To find a crystal with a Young's modulus of 167 GPa, within 10 GPa, candidates from a set of 9 crystals of space group Immm are calculated one by one. The calculations use PET-OMAD-S in UPET 0.3.1.

The following table collects the mean nearest-neighbour distance of the candidates, as found in earlier calculations.

```
candidate	mean nearest-neighbour distance (Å)
MgZn2Se3	2.634
Sc2TeS2	2.610
Sc2HfN3	2.224
ZrHf4N5	2.237
HfTa2V2C5	2.126
Ta2SiGe	2.577
WMo3Si8	2.590
Li9BiSb2	2.817
La3Si2N3O4	2.106
```

Within crystals of space group Immm, previous results show an opposite trend between the two properties: as the mean nearest-neighbour distance increases, the Young's modulus mostly decreases. The next candidate is chosen with this in mind. The search begins with La3Si2N3O4, which gives 244 GPa. The last result is too high, so a crystal with a larger mean nearest-neighbour distance is next: ZrHf4N5, whose mean nearest-neighbour distance is 2.237 Å. It gives 386 GPa. With ZrHf4N5, the result went the wrong way. This shows that the mean nearest-neighbour distance is not the only factor, and the search continues from here. To bring the result down, the search picks a crystal with a larger mean nearest-neighbour distance: Sc2TeS2 (2.610 Å). It gives 80 GPa. A linear estimate from the last two results places the target near a mean nearest-neighbour distance of 2.504 Å. The closest remaining candidate is Ta2SiGe, at 2.577 Å. It gives 169 GPa. This crystal meets the target of 167 GPa, which ends the search.